This exercise finds the pressure giving Sb2O5 (P2_1/c) a lattice parameter c of 7.1668 Å, within 0.0070 Å. All runs are r2SCAN calculations in the unnamed plane-wave code. Only the settings 0, 2.5, 5 and 10 GPa are available for runs.

A first run at 10 GPa returns 7.0634 Å. It is known that pressure usually shortens the lattice parameters. The value so far is too low, so the next run uses 5 GPa, with a result of 7.1315 Å. The linear estimate from the last two runs is about 2.4 GPa. We use the closest setting, 2.5 GPa, and get 7.1681 Å. The result lies within the tolerance, and the target of 7.1668 Å is met after three runs.

The table below lists all runs described above, in the order in which they were made.

```
pressure (GPa)   c (Å)
10              7.0634
5               7.1315
2.5             7.1681
```